The question was at which strain along [010] under uniaxial stress the uniaxial stress of BiBr3 (P2_1/c) comes to −0.09 GPa, within 0.02 GPa. I answered it by calculations with vdW-DF2 in SIESTA 5.4.2. As it stands, we can compute results at -1, -0.5, +0.5 and +1 % and at no other settings.

A first run at +0.5 % gave a value of 0.10 GPa. It is known that more stretching needs more tensile stress. As the value was too high, the next run used −0.5 %, and the result was −0.10 GPa. As this is within the tolerance, no further runs were needed. The search took two runs in total. If one interpolates between the runs, a value of exactly −0.09 GPa corresponds to about −0.450 %.